At what biaxial strain in the (001) plane does the density of states near the Fermi level of Ru2BrCl5 (Amm2) come to 0.650 states/eV per atom, within 0.008 states/eV per atom? This is answered by calculations with PBE+D3(BJ), carried out in GPAW. The data set contains runs for -3, -1.5, 0, +1.5 and +3 %, and for no other settings.

The first setting tried is 0 %, and the result is 0.726 states/eV per atom. The result lies above the target. To learn which way to go, a second run is made at +3 %, giving 0.817 states/eV per atom. Drawing a straight line through the last two results puts the target near -2.5 %. The closest setting that can be used is -3 %, and it gives 0.650 states/eV per atom. That lies close enough to the target of 0.650 states/eV per atom, so no further runs are needed.